### Which share of Ta replaced by Nb gives TaC (rock salt) the wanted bulk modulus

The bulk modulus of TaC (rock salt) is to be brought to 341.09 GPa (tolerance 1.00 GPa) by varying the share of Ta replaced by Nb. Each run uses r2SCAN in the unnamed code. Settings that can be run are limited to 0, 25, 50, 75 and 100 %.

Initial setting 50 %. Result: 325.95 GPa. Below target. To find the direction, a second run at 75 %: 319.48 GPa. Direction reversed: run at 25 %, giving 333.42 GPa. Right direction, too short a step. Run at 0 %: 340.53 GPa. The target was 341.09 GPa, and this result is within tolerance. Done.